Target: a volume per atom of 15.274 Å³ for PtMo (Pmma), within 0.030 Å³. The setting varied is biaxial strain in the (010) plane, and the volume per atom is calculated with PBEsol using the unnamed code. Runs are available only at 0, +0.75, +1.5 and +2.25 %.

The first run, at 0 %, gives 14.876 Å³. So far the value is too low, and stretching a crystal usually gives it more volume. On that basis +0.75 % is next. Outcome: 15.036 Å³. The trend is right but the step was too small, so +1.5 % was tried next, giving 15.204 Å³. The last step went the right way but not far enough, so +2.25 %, further on, is next. It gives 15.376 Å³. Since the results for +1.5 % and +2.25 % enclose the target of 15.274 Å³ and both lie outside the tolerance, no available setting works. Of the two, +1.5 % is closer, giving 15.204 Å³. A straight line between them meets the target near +1.81 %.